The question here is which of 11 crystals of space group Cm has a longitudinal speed of sound of 7.0 km/s, within 0.2 km/s. The longitudinal speed of sound is calculated one candidate at a time with PET-OMat-S+D3(BJ) in UPET.

Before the search starts, the mean atomic mass of each candidate is known. The values are given below.

| candidate | mean atomic mass (u) |
|---|---|
| MgCd5SeS5 | 68.8 |
| Bi3SbTe5S | 141.9 |
| GaIn4Sb3As2 | 104.4 |
| YSc2In3N6 | 50.6 |
| Al5Ga3Sb8 | 82.4 |
| Zn4Be2Cd3Hg3S12 | 66.8 |
| ZnCd5SeS5 | 72.2 |
| Sc2GaIn2N5 | 45.9 |
| Y2VAlO7 | 33.4 |
| Cd3PbSe4 | 107.5 |
| Si7SnC8 | 25.7 |

Earlier results for crystals of space group Cm show that those with a higher mean atomic mass mostly have a lower value of the longitudinal speed of sound. This was used to guide the choice of candidates.

The first calculation is for Cd3PbSe4 and gives 2.7 km/s. This is too low, so the next candidate has a lower mean atomic mass: Sc2GaIn2N5, with 45.9 u. It gives 7.0 km/s. With 7.0 km/s, Sc2GaIn2N5 is close enough to 7.0 km/s, and the search ends after two runs.